# Selecting among crystals of three elements by band gap

For 12 crystals of three elements, the band gap is calculated with HSE03 in VASP, candidate by candidate, until one reaches 4.0 eV within 0.2 eV. A prior relaxation with r2SCAN provided the crystal structures for these calculations.

The known mean atomic mass of the candidates is as follows.

```
candidate     structure  mean atomic mass (u)
Cu4As2Se          P-6m2                  69.0
ScGaO3               Cm                  32.5
ZnGeAs2           I-42d                  72.0
CsScSe2            R-3m                  84.0
KAg3Se2            C2/m                  86.8
ScGaO3           P6_3cm                  32.5
Cd6Sb3As           R-3m                 111.5
Ga2InAs3           P3m1                  79.8
Sc5InN6            C2/m                  35.3
Al5As4P            Imm2                  46.6
TaRuP      half-Heusler                 104.3
ZrMnO3              R-3                  38.8
```

Earlier results for crystals of three elements show that those with a higher mean atomic mass mostly have a smaller band gap. The search uses this to choose the next candidate. The search starts with Ga2InAs3, which gives 0.5 eV. The result lies below the target. Next is ScGaO3 (Cm), whose mean atomic mass of 32.5 u is lower, and the calculation gives 4.4 eV. Linear estimate from the last two results: a mean atomic mass of about 37.4 u. Nearest candidate left: ZrMnO3, with 38.8 u, giving 4.3 eV. The result lies above the target. Next is Al5As4P, whose mean atomic mass of 46.6 u is higher, and the calculation gives 1.9 eV. The search ends without a match. Based on the results so far and the rule that guided the search, the wanted crystal should have a mean atomic mass between 38.8 u and 46.6 u, but none of the untried candidates falls in this range. The closest result came from ZrMnO3, with 4.3 eV.